The question is which of 10 crystals of space group P3m1 has a maximum zone-centre phonon frequency without LO shift of 473.9 cm⁻¹, within 10.0 cm⁻¹. We calculate the maximum zone-centre phonon frequency without LO shift one candidate at a time, with PBE+rVV10L in VASP 6.6.1. For each candidate the volume per atom is known from earlier calculations, and the values are as follows.

| candidate | volume per atom (Å³) |
|---|---|
| AlInSbAs | 29.5 |
| Zn2NCl | 17.0 |
| Zn2IN | 20.2 |
| ScAlN2 | 12.5 |
| GaAlN2 | 11.1 |
| InAlN2 | 13.2 |
| AlBN2 | 8.3 |
| Si5Sn | 22.6 |
| Zn2TeSe | 26.1 |
| Zn2BrN | 18.2 |

We are guided by earlier results for crystals of space group P3m1, in which those with a larger volume per atom mostly show a lower maximum zone-centre phonon frequency without LO shift.

We start with InAlN2, which gives 697.6 cm⁻¹. We are above the target, so we move to a larger volume per atom and take Zn2IN (20.2 Å³). The result is 573.9 cm⁻¹. If we draw a straight line through the last two results, the target falls at a volume per atom of roughly 25.9 Å³. The closest candidate left is Zn2TeSe, at 26.1 Å³, which yields 204.3 cm⁻¹. The straight line through the two most recent results meets the target at a volume per atom near 21.8 Å³. So Si5Sn is next, at 22.6 Å³, and it gives 479.3 cm⁻¹. So this is the crystal in question, and no further candidates need to be checked.